**Maximum atomic spin moment of NiPd (R-3m) as a function of share of Ni replaced by Al**

The share of Ni replaced by Al is sought at which the maximum atomic spin moment of NiPd (R-3m) comes to 0.747 μB, to within 0.020 μB. Runs use PBE with SIESTA. The geometries were relaxed with LDA prior to these calculations. The entries for this crystal cover 0, 6.25, 12.5 and 25 % and no other settings.

The first run, at 6.25 %, gives 0.796 μB. Too high so far. A second run at 25 % fixes the direction and gives 0.488 μB. Runs at 6.25 % and 25 % bracket the target. A run at 12.5 % gives 0.752 μB. This value is close enough to 0.747 μB, so no further runs are needed. Total: three runs.

The runs described above appear in the following table in order of execution.

<table>
<tr><th>share replaced (%)</th><th>max. spin moment of an atom (μB)</th></tr>
<tr><td>6.25</td><td>0.796</td></tr>
<tr><td>25</td><td>0.488</td></tr>
<tr><td>12.5</td><td>0.752</td></tr>
</table>